A target volume per atom of 20.8 Å³, with a tolerance of 0.1 Å³, is set for ZrS2 (CdI2 type). The required uniaxial strain along x is located by calculations with PBE+D3(BJ) in the unnamed plane-wave code. Runs are possible only at the following settings: -4.52, -0.89, 0 and +5.75 %.

A value of 21.8 Å³ results from the initial run at 0 %.

The value obtained so far is too high. Since stretching a crystal usually gives it more volume, -0.89 % was run next, and 21.6 Å³ was obtained.

The last two runs, joined by a straight line, point to about -4.45 %. The nearest setting that can be used is -4.52 %, where 20.8 Å³ is found.

The result is close enough to 20.8 Å³, so the search is ended. In total, three runs were made.